The formation energy is to be -0.248 eV/atom, within 0.060 eV/atom, for one of 9 crystals that contain gallium. Candidates are calculated singly with PBEsol, using the unnamed plane-wave code. We begin with the volume per atom of each candidate, known from earlier calculations.

```
candidate,structure,volume per atom (Å³)
Al3Ga2InAs6,P1,23.6
LiGaCo2O4,C2/m,9.4
Sc5GaN6,P-6m2,12.8
GaB2PN2,Imm2,14.2
Gd2AlGaO6,Cm,12.9
Al3GaP4,P-43m,20.4
GaInSb2,Pmn2_1,31.5
LuYSc8Ga2N12,C2/m,11.4
GdMgGa,P-62m,22.3
```

We are guided by earlier results for crystals that contain gallium: where the volume per atom is larger, the formation energy is mostly higher as well.

Candidate 1 is Sc5GaN6, with a formation energy of -1.632 eV/atom.

The result is too low, so a crystal with a larger volume per atom comes next: Al3Ga2InAs6, with a volume per atom of 23.6 Å³. It gives -0.348 eV/atom.

The value is too low. Moving to a larger volume per atom, GaInSb2 (31.5 Å³) gives -0.085 eV/atom.

Result: no crystal found. On the evidence so far and the rule behind the search, the volume per atom of the crystal sought is expected to lie between 23.6 Å³ and 31.5 Å³. The remaining candidates all fall outside this range. For reference, the closest value was -0.348 eV/atom, obtained for Al3Ga2InAs6.